Which biaxial strain in the (001) plane gives Li9BiSb2 (Immm) a volume per atom of 17.46 Å³, within 0.05 Å³? Runs with HSE06 in the unnamed plane-wave code settle it. Calculations can be done at -1.5, -0.75, 0, +0.75 and +1.5 % and at no other setting.

A run at 0 % yields 17.68 Å³.

So far the result is too high. Because stretching a crystal usually gives it more volume, the search moves to -0.75 %, which gives 17.44 Å³. The result lies within the tolerance, so no further run is needed.